I want the share of Cu replaced by Pd at which the density of states near the Fermi level of Cu3AsP (Pmm2) reaches 0.49 states/eV per atom, within 0.01 states/eV per atom. I calculate it with PBEsol in GPAW. My choice is limited to 0, 16.7, 66.7, 83.3 and 100 %.

The first run, at 66.7 %, gives 0.59 states/eV per atom. The value is too high, and one run gives no direction. Second run at 16.7 %: 0.53 states/eV per atom. The last step went the right way, only not far enough. At 0 % the result is 0.49 states/eV per atom. This result is within the tolerance, so no further runs are needed.

All runs described above are listed below in the order I made them.

```
share replaced (%)  DOS within 0.4 eV of the Fermi level (states/eV per atom)
66.7                                                                     0.59
16.7                                                                     0.53
0                                                                        0.49
```